Sought: a crystal among 10 films with (10-10) faces that contain phosphorus with an ionisation energy of 5.69 eV, to within 0.04 eV. Calculations use PBE in the unnamed code, one candidate after another.

From earlier calculations, the band gap of every candidate is already known.

```
candidate	crystal structure	film	band gap (eV)
Al3In3Sb2AsP3(10-10)	P31m	18.9 Å	0.422
In6SbAs2P3(10-10)	P31m	6.5 Å	0.934
In6Sb3AsP2(10-10)	P31m	13.4 Å	0.446
Ga6Sb3AsP2(10-10)	P31m	6.2 Å	0.488
AlP(10-10)	wurtzite	10.1 Å	1.845
LiMgP(10-10)	P-62m	22.7 Å	0.370
Al6As5P(10-10)	P31m	12.1 Å	1.598
GaP(10-10)	wurtzite	16.8 Å	1.408
Ga5InAs3P3(10-10)	P31m	18.1 Å	0.928
AlGa2In3As3P3(10-10)	P31m	18.5 Å	0.689
```

Earlier results for films with (10-10) faces that contain phosphorus link band gap and ionisation energy: where the band gap is larger, the ionisation energy is mostly higher. This rule guides the search.

The first calculation, for In6SbAs2P3(10-10), gives 5.16 eV.

Since the value is too low, GaP(10-10) follows, with its larger band gap of 1.408 eV. The result is 5.22 eV.

Too low, so the search moves to a larger band gap. AlP(10-10), at 1.845 eV, gives 5.70 eV.

This crystal is the one that was looked for, so the search ends here.